# Screening crystals that contain phosphorus for a target density

Target: a density of 2.54 g/cm³, within 0.10 g/cm³, among 11 crystals that contain phosphorus. Candidates are run one by one with PET-OMat-S in UPET 0.3.1. Known mean atomic masses of the candidates:

| candidate | structure | mean atomic mass (u) |
|---|---|---|
| In4SbP2N | P-4m2 | 82.1 |
| AlIn3P4 | Pmm2 | 61.9 |
| Si3P2N2 | P2_1/m | 24.9 |
| LiLaGeP2 | Pmmm | 56.1 |
| SrCdP | P-6m2 | 77.0 |
| V2PN | R-3m | 36.7 |
| InP | rock salt | 72.9 |
| MgCdSi2P4 | I-4 | 39.6 |
| GaInAsP | I2_12_12_1 | 72.6 |
| MgP4 | P2_1/c | 29.6 |
| SrPbP | P-6m2 | 108.6 |

The choice is guided by earlier results for crystals that contain phosphorus: where the mean atomic mass is higher, the density is mostly higher as well.

The first candidate is LiLaGeP2. Its density comes out at 4.79 g/cm³. The result exceeds the target, so the search moves to a lower mean atomic mass: MgP4 (29.6 u) yields 2.48 g/cm³. That matches the target of 2.54 g/cm³, so this is the crystal sought. The search ends after two runs.